The aim is to find the biaxial strain in the (001) plane at which LaAl2BiO6 (I-42m) attains a density of 7.644 g/cm³ (tolerance 0.020 g/cm³). Calculations with r2SCAN in VASP are used to answer this. Calculations are available only at the following settings: 0, +1.2, +2.4 and +3.6 %.

The run at +3.6 % returns 7.333 g/cm³. At this stage the result is too low. It is known that stretching a crystal usually lowers its density. The search therefore moves to +2.4 %, where the value is 7.442 g/cm³. A linear estimate from the last two results places the target near +0.2 %. At 0 %, the closest setting available, the value is 7.656 g/cm³. The target is thereby reached within the tolerance, which ends the search after a total of three runs.